## Tuning the mean nearest-neighbour distance of Si7Ge (R3m) by strain along [0001] under uniaxial stress

For Si7Ge (R3m), which strain along [0001] under uniaxial stress gives a mean nearest-neighbour distance of 2.3446 Å within 0.0020 Å? Calculations with Tersoff in LAMMPS 22 Jul 2025 decide. Only the settings -3, -1.5, 0, +1.5 and +3 % are available for calculation.

At 0 %, the first run gives 2.3567 Å.

The value is too high. Given that stretching a crystal usually moves its atoms apart, the appropriate next setting is -1.5 %. The run with -1.5 % gives 2.3441 Å. That meets the target of 2.3446 Å within the tolerance, so no further run is needed.